The aim is to find the number of layers at which the mean nearest-neighbour distance of GeS (Pnma) equals 2.444 Å to within 0.002 Å. Calculations were performed with rev-vdW-DF2 in Quantum ESPRESSO. Within this data set, the setting takes the values 1, 2, 3 and 4 layers only.

The initial calculation at 1 layer yields 2.415 Å. An end setting was used first and its value is too low. Only one side is left to search, and 3 layers comes next, with 2.443 Å. This is within the tolerance, and the search ends after two runs.